Finding the strain along [001] under uniaxial stress at which GaTlTe2 (I4/mcm) reaches a given mean nearest-neighbour distance

Here it is shown how the strain along [001] under uniaxial stress can be found at which the mean nearest-neighbour distance of GaTlTe2 (I4/mcm) equals 2.806 Å to within 0.002 Å. Each run is a calculation with PBEsol in VASP. Runs are restricted to a fixed set of settings, namely -4.5, -3, -1.5 and 0 %.

At -1.5 %, the first run gives 2.821 Å. A value that is too high has been obtained. As stretching a crystal usually moves its atoms apart, the next run is made at -3 %. This run yields 2.805 Å.

The target is therefore met within the tolerance, and the search ends here after two runs. By interpolation between the runs, a value of exactly 2.806 Å is expected at about -2.91 %.